Tuning the volume per atom of ZnSnO3 (R3m) through the biaxial strain in the (0001) plane

At which biaxial strain in the (0001) plane does ZnSnO3 (R3m) attain a volume per atom of 12.09 Å³ within 0.01 Å³? I address this question with rev-vdW-DF2 in VASP. For this question I was limited to -1.2, 0, +1.2 and +2.4 %.

I start at −1.2 % and obtain 12.06 Å³. At this point my result was too low. It is known that stretching a crystal usually gives it more volume, so the next setting I chose was 0 %, and it yielded 12.09 Å³. I reach the target at 0 % with 12.09 Å³, after two runs in total.